Target mean nearest-neighbour distance of Cu4ICl3 (P-43m) and the corresponding biaxial strain in the (111) plane

A mean nearest-neighbour distance of 2.373 Å, within 0.002 Å, was sought for Cu4ICl3 (P-43m) by varying the biaxial strain in the (111) plane. All runs were performed with optB88-vdW in VASP. Results can be obtained at -3, -2, -1 and 0 %, and at no other settings.

Initially, a value of 2.390 Å was obtained at 0 %.

The result up to this point was too high. This, together with the fact that stretching a crystal usually moves its atoms apart, led to -1 % being calculated next, and 2.374 Å was obtained. This lies within the tolerance, and the search was ended after two runs.